Tuning the change in volume per atom of LaLuMgO4 (I4mm) through the pressure

Using r2SCAN in VASP, we search for the pressure that gives LaLuMgO4 (I4mm) a change in volume per atom of -2.00 %, within 0.20 %. The choice is limited to 3, 6, 9 and 12 GPa, because runs were possible only at these settings.

The first run, at 12 GPa, gives -6.46 %. With the first run at the limit of the range and its value too low, only the settings on the far side were left to try. 9 GPa came next and gave -5.06 %. The last two runs give a linear estimate of about 2.4 GPa. The nearest setting to this is 3 GPa, where the result is -1.86 %. This meets the target within the tolerance, which ended the search.